## Finding the biaxial strain in the (001) plane that gives InAlN2 (I-42d) a set minimum direct gap

The task is to set the biaxial strain in the (001) plane so that the minimum direct gap of InAlN2 (I-42d) is 1.31 eV, give or take 0.01 eV. We use LDA (VWN) calculations in FLEUR MaX-R8.1. The crystal structures were relaxed with PBEsol before these calculations. Only the following settings are possible for the runs: 0, +1.2, +2.4 and +3.6 %.

We begin with a run at 0 %. It gives 1.41 eV.

The search started at one end of the range, and the result was too high. That leaves only the settings on one side. I chose +1.2 % for the next run. The result was 1.31 eV. This is within the tolerance, and the search is finished.